# Worked example: tuning the density of Ga3In2SbAs4 (I-4m2) through the strain along [100] under uniaxial stress

The task in this exercise is to find the strain along [100] under uniaxial stress that brings the density of Ga3In2SbAs4 (I-4m2) to 5.40 g/cm³, to within 0.01 g/cm³, using r2SCAN as implemented in VASP. Calculations are available only at the following settings: -1, 0, +1 and +2 %.

The first run, at −1 %, gives 5.49 g/cm³. So far the result is too high. We know that stretching a crystal usually lowers its density. Following that, the next run uses +1 % and yields 5.43 g/cm³. From a linear estimate based on the last two results, the target lies near +2.0 %. At +2 %, the closest setting, the result is 5.40 g/cm³. Here the result meets the target within the tolerance, and the search is complete after three runs.